Which shear strain between [11-20] and [0001] gives InP (wurtzite) the wanted minimum direct gap

Here is how I found the shear strain between [11-20] and [0001] at which InP (wurtzite) has a minimum direct gap of 0.64 eV, to within 0.01 eV. All runs were done with PBEsol in the unnamed code. Runs are possible only at 0, +1.5, +3 and +4.5 %, so that is the set of settings to choose from.

The first setting was +4.5 %, with a result of 0.55 eV. Because the run at the end of the range already gave too low a value, the remaining candidates all lay on one side of it. Of those, +1.5 % was next, and it gave 0.62 eV. A linear estimate from the last two runs gives roughly +0.6 %, and since 0 % is the nearest available setting, I ran that and obtained 0.64 eV. Since this lies within the tolerance, the search was complete after three runs.